This section describes a search for the pressure that brings the mean nearest-neighbour distance of Sb2TeS2 (I4/mmm) to 2.832 Å, within a tolerance of 0.002 Å. All runs used PBE in VASP 6.6.1. Only the settings 0, 1, 2 and 3 GPa are accessible in these calculations.

A first run at 2 GPa gives 2.844 Å.

Our value is too high. We know that pressure usually brings the atoms closer together, so the next setting to try is 3 GPa, and it yields 2.832 Å.

This value is close enough to the target of 2.832 Å, and no further runs are needed.